Candidates: 8 crystals that contain lead. Wanted: a net spin moment per atom of 1.373 μB, tolerance 0.030 μB. The net spin moment per atom is computed candidate by candidate with PBEsol in VASP 6.6.1.

Earlier calculations give the volume per atom for every candidate. These values are listed here.

\begin{tabular}{lrr}
\hline
candidate & structure & volume per atom (Å³) \\
\hline
CrPb2 & P6\_422 & 24.546 \\
Fe2SnPb & P-6m2 & 17.984 \\
InRePb2O6 & Fm-3m & 13.465 \\
TiCo2PbO6 & R3 & 10.550 \\
MnGa3Co3Pb & R3 & 13.802 \\
FePb2 & rutile & 23.616 \\
FePb2TeSe2 & P3m1 & 25.418 \\
TiRuPb4O8 & Cmmm & 13.846 \\
\hline
\end{tabular}

Guide for this search: among crystals that contain lead, those with a larger volume per atom mostly have a larger net spin moment per atom. This comes from earlier results.

Starting candidate: InRePb2O6, with 0.200 μB. That is too low. Next comes a crystal with a larger volume per atom: CrPb2, at 24.546 Å³. It gives 1.362 μB. The target was 1.373 μB. This crystal meets it. No further candidates are needed.